### Search for the share of Mg replaced by Zn at which Mg2SeS (I-42d) reaches a given formation energy

The search looks for the share of Mg replaced by Zn that brings the formation energy of Mg2SeS (I-42d) to −1.2434 eV/atom within 0.0300 eV/atom, using r2SCAN calculations in the unnamed plane-wave code. The available settings are 0, 25, 50, 75 and 100 %. Runs at other settings are not possible.

The search starts at 75 % with a result of −1.0687 eV/atom.

To find the direction from a result that is too high, a second run is made at 25 %, giving −1.3911 eV/atom.

A straight line through the last two runs reaches the target at about 48 %. The nearest available setting, 50 %, gives −1.2285 eV/atom.

With this result inside the tolerance, the search for −1.2434 eV/atom is complete.

The following table gives every run in order of execution.

```json
[
  {"share replaced (%)": 75, "formation energy (eV/atom)": -1.0687},
  {"share replaced (%)": 25, "formation energy (eV/atom)": -1.3911},
  {"share replaced (%)": 50, "formation energy (eV/atom)": -1.2285}
]
```